## Tuning the band gap of MgZn3O4 (Cmc2_1) by share of Zn replaced by Cd

Using PBEsol in SIESTA, we look for the share of Zn replaced by Cd at which the band gap of MgZn3O4 (Cmc2_1) comes to 0.60 eV, with a tolerance of 0.05 eV. The calculations are possible at 0, 16.7, 66.7, 83.3 and 100 % and at no other setting.

We begin with a run at 0 %, which gives 1.42 eV. I start at one end of the range, and the result is too high. This leaves settings on one side only. With 16.7 %, the value becomes 1.12 eV. Drawing a straight line through the last two results, we place the target at about 46 %. At 66.7 %, the nearest setting we can use, the result is 0.61 eV. This lies within the tolerance of the target, so the search ends after three runs.